The question is which thickness of a film with (100) faces gives NiRhAs (P4/nmm) a surface energy of 1.754 J/m², allowing a deviation of 0.004 J/m². I answer it with VASP 6.6.1, at the PBEsol level. I can only run calculations at the following settings: 3.6, 5.3, 7.1 and 8.9 Å.

The run at 8.9 Å comes first and gives 1.768 J/m². I began at an extreme setting, and the value came out too high. That leaves the settings on a single side, and of these I take 5.3 Å next. The result is 1.753 J/m². This meets the target of 1.754 J/m² within the tolerance, so no further run is needed.